Among 11 crystals that contain arsenic, a crystal is sought whose mean nearest-neighbour distance equals 2.406 Å, within 0.004 Å. Each candidate is calculated in turn with GFN1-xTB in tblite 0.8.0.

The mean atomic mass is already known for every candidate and is listed below.

```
candidate    structure  mean atomic mass (u)
Al8AsP7             R3                  31.7
Al3InSbAsP2       Pmm2                  56.8
Al2Ga3SbAs4        R3m                  68.5
Ga5AsP4           Imm2                  54.7
AlGa3SbAs3        Pmm2                  72.8
Al3SbAsP3         Pmm2                  46.3
In3AsP2         Cmc2_1                  80.2
Ga5SbAs4            Cm                  77.0
Ga2InAs2P         Imm2                  72.5
Al2In2AsP3         R3m                  56.4
Ga4SbAsP2         Amm2                  67.2
```

Guided by earlier results for crystals that contain arsenic, in which a higher mean atomic mass mostly came with a larger mean nearest-neighbour distance, the search picks its candidates accordingly.

Calculation begins with Ga5SbAs4, which gives 2.511 Å. Because the last result is too high, Ga5AsP4 is chosen next for its lower mean atomic mass, 54.7 u. It yields 2.444 Å. A straight line through the last two results places the target at a mean atomic mass of about 42.1 u. Of the remaining candidates, Al3SbAsP3 comes closest (46.3 u), and it gives 2.408 Å. Since its value falls within the tolerance, this crystal is the one sought.